# Screening crystals of three elements for one particular band gap

Among 10 crystals of three elements, we look for a band gap of 1.839 eV, within 0.200 eV. Calculations with HSE06 in VASP handle one candidate at a time. A separate method, r2SCAN, was used to relax the structures first.

Each candidate comes with a known mean atomic mass:

| candidate | structure | mean atomic mass (u) |
|---|---|---|
| Ta2AsP | Cm | 116.9 |
| NbPO5 | C2/c | 29.1 |
| HfSnO4 | P4/mmm | 60.2 |
| GaIn5As6 | P3m1 | 91.1 |
| GaSnCl5 | Immm | 52.2 |
| In5As4P | I-4m2 | 90.5 |
| Ga3InAs4 | P-43m | 78.0 |
| Zn3HgTe4 | P-43m | 113.4 |
| MgGa2O4 | R3m | 32.5 |
| CsPbI3 | P4/mbm | 144.2 |

In earlier results for crystals of three elements, those with a higher mean atomic mass mostly had a smaller band gap. This rule shapes which candidate comes next. The first calculation is for MgGa2O4. It yields 4.366 eV. This is above the target. A candidate with a higher mean atomic mass should help, and GaIn5As6 has one, at 91.1 u. Its result is 0.328 eV. A straight line through the last two results puts the target at a mean atomic mass of about 69.2 u. Of the candidates left, Ga3InAs4 comes nearest, at 78.0 u. It gives 1.011 eV. By a linear estimate, the target sits at a mean atomic mass of about 62.1 u. The best match left is HfSnO4, whose mean atomic mass is 60.2 u. The calculation gives 2.255 eV. The search ends here without a match. Judging by the results so far and the rule that guided the search, the wanted crystal should have a mean atomic mass between 60.2 u and 78.0 u. None of the untried candidates falls in that range. The closest result came from HfSnO4, with 2.255 eV.